# Target formation energy among crystals of space group I-42m

Among 13 crystals of space group I-42m, one with a formation energy of -3.38 eV/atom (tolerance 0.10 eV/atom) is sought. Each candidate is calculated in turn with MACE-MPA-0 in MACE.

Each candidate's volume per atom, taken from earlier calculations, is listed below.

| candidate | volume per atom (Å³) |
|---|---|
| CdCu2SiTe4 | 29.083 |
| Mg2AlCuTe4 | 31.297 |
| CdCu2SnSe4 | 25.372 |
| LuYAl2O6 | 10.113 |
| ZrNb2GeO8 | 10.951 |
| Ta3GeO8 | 11.627 |
| Zr3HfO8 | 11.656 |
| Zr3TiS8 | 20.751 |
| Na4ZnCdFe2As4 | 20.411 |
| Hf3SnO8 | 11.441 |
| HfTiSn2O8 | 11.382 |
| SrNb2PbO6 | 13.717 |
| TiAl2PbO6 | 10.454 |

In earlier results for crystals of space group I-42m, volumes per atom and formation energies mostly rise together, a larger volume per atom going with a higher formation energy. This guides the choice.

The first candidate is TiAl2PbO6, with a formation energy of -2.50 eV/atom.

The result is too high. LuYAl2O6, with the smaller volume per atom of 10.113 Å³, follows and gives -3.42 eV/atom.

So this crystal is the one sought.